## Finding the strain along [0001] under uniaxial stress that gives NbN (WC type) a target maximum zone-centre phonon frequency without LO shift

Which strain along [0001] under uniaxial stress gives NbN (WC type) a maximum zone-centre phonon frequency without LO shift of 515 cm⁻¹, to within 2 cm⁻¹? Runs with PBE in CP2K 2026.2 settle the question. Only the settings -1, -0.5, 0, +0.5 and +1 % are available for runs.

Run one uses −1 % and returns 539 cm⁻¹. The first value is too high, and the setting behind it already lies at the edge of the range. The remaining candidates all lie on one side, and 0 % comes next. It yields 523 cm⁻¹. The last two runs, joined by a straight line, suggest about +0.50 %. The closest available choice is +0.5 %, and it yields 515 cm⁻¹. With this result the search is complete.